Among 10 crystals that contain tungsten, one with a Debye temperature of 551.62 K, within 10.00 K, is sought. Calculations use MACE-MPA-0 in MACE, one candidate per run. The volume per atom of each candidate is known from earlier calculations and is listed below.

```
candidate           volume per atom (Å³)
TaWSi2Ge2 (P4/mmm)                14.833
TaWMoN3 (R3)                      10.326
WB2 (P6/mmm)                       8.754
HfTiWC (R3m)                      15.129
FeNiW4B4 (C2/m)                   10.432
TiWSi4 (F222)                     13.676
Ta2Al9W (Fmmm)                    14.957
TaW2Mo (P2/m)                     16.487
VWSi2Ge2 (P4mm)                   14.032
VWC2 (Pmm2)                        9.836
```

Earlier results for crystals that contain tungsten mostly pair a larger volume per atom with a lower Debye temperature. The next candidate is chosen on that basis.

Starting with TaWMoN3, the calculated Debye temperature is 563.95 K. FeNiW4B4 follows, chosen for its larger volume per atom of 10.432 Å³. Result: 557.49 K. The target is met within the tolerance, and this crystal ends the search.